For Si2N2O (Cmc2_1), the biaxial strain in the (100) plane that brings the band gap to 4.99 eV within 0.02 eV was sought through calculations with WC in SIESTA. Before the present calculations, all structures had been relaxed using PBEsol. The settings available for the runs are limited to 0, +1, +2 and +3 %.

A first run was made at 0 % and gave 5.09 eV. With the first run placed at the end of the range and its value found to be too high, the settings on one side were excluded. The calculation at +1 % followed and gave 5.00 eV. This lies within the tolerance, and the search was ended after two runs.